At which biaxial strain in the (0001) plane does the density of NiCl2 (R-3m) come to 3.98 g/cm³, within 0.01 g/cm³? This is determined with vdW-DF-C09 in SIESTA 5.4.2. The accessible settings are limited to -3, -2, -1 and 0 %.

Starting at 0 %, the result is 3.83 g/cm³. The value so far is too low. Since stretching a crystal usually lowers its density, the next setting is -2 %, which gives 3.93 g/cm³. From a straight line through the last two results, the target lies at about -3.0 %. We run at -3 %, the nearest setting available, and obtain 3.98 g/cm³. This is within tolerance of the target, and the search ends.